Here's the question. At what share of Ge replaced by Si does the band gap of Ge2N2O (Cmc2_1) reach 5.7 eV, within 0.2 eV? We answer it with PBEsol calculations in CP2K 2026.2. We can't pick any setting we like. We can run at 0, 25, 50, 75 and 100 %, and only there.

The first run is at 50 %, and it gives 3.6 eV. We're below the target. Which way to move? One run can't say. So we try 100 %, and get 5.6 eV. So the answer is 100 %, with 5.6 eV. We needed two runs to get there.